# Finding the right biaxial strain in the (0001) plane for a chosen density in LiTi3S6 (P-3m1)

We want the biaxial strain in the (0001) plane at which LiTi3S6 (P-3m1) has a density of 3.30 g/cm³, to within 0.01 g/cm³, and we find it with PBE+D3(BJ) calculations in the unnamed code. Runs are possible at 0, +1, +2 and +3 %, and at no other settings.

We start at 0 % and get 3.38 g/cm³. With the current value too high, we can use a simple physical fact. Stretching a crystal usually lowers its density. Following this, the search moves to +2 % and obtains 3.28 g/cm³.

The target sits between what 0 % and +2 % gave, so the next run goes in between, at +1 %, and yields 3.33 g/cm³. No setting hits the target. The target of 3.30 g/cm³ lies between the results for +1 % and +2 %, two neighbouring settings, yet neither comes within the tolerance. The closest is +2 %, at 3.28 g/cm³. A straight line between the two results would reach the target at about +1.6 %.